This entry records a search among 12 crystals that contain phosphorus for a minimum direct gap of 0.76 eV, within 0.08 eV. I run r2SCAN in GPAW for one candidate at a time.

Below is the mean nearest-neighbour distance of each candidate, taken from earlier calculations.

```
candidate,structure,mean nearest-neighbour distance (Å)
Al2InP3,P3m1,2.39
BPO4,I-4,1.48
LiZnP,half-Heusler,2.47
SrPbPBr,Pmm2,2.82
Ga2In2SbP3,Cmm2,2.48
YGa7P8,P3m1,2.40
In5As3P2,Imm2,2.59
Ca2LaSiP,P4mm,2.80
Al3As2P,I-4m2,2.42
Ga2AsP,P-4m2,2.40
Al3In2As4P,Cm,2.46
Al3InAsP3,Pmm2,2.41
```

I rely on a trend seen in earlier results for crystals that contain phosphorus: those with a larger mean nearest-neighbour distance mostly have a smaller minimum direct gap. My first calculation is for Ca2LaSiP. The result is 0.36 eV. The result is too low. Next is Ga2In2SbP3, whose mean nearest-neighbour distance is smaller at 2.48 Å, and it gives 0.41 eV. The value falls short, so the next candidate is Al3As2P, with the smaller mean nearest-neighbour distance of 2.42 Å. I get 2.20 eV. That is too high, so I take a crystal with a larger mean nearest-neighbour distance: LiZnP, with 2.47 Å. It gives 2.16 eV. This entry ends the search. Judging by the computed values and the rule I followed, the target crystal would need a mean nearest-neighbour distance from 2.47 Å to 2.48 Å. I could not find an untried candidate within those bounds. Of all results, Ga2In2SbP3's 0.41 eV was the closest.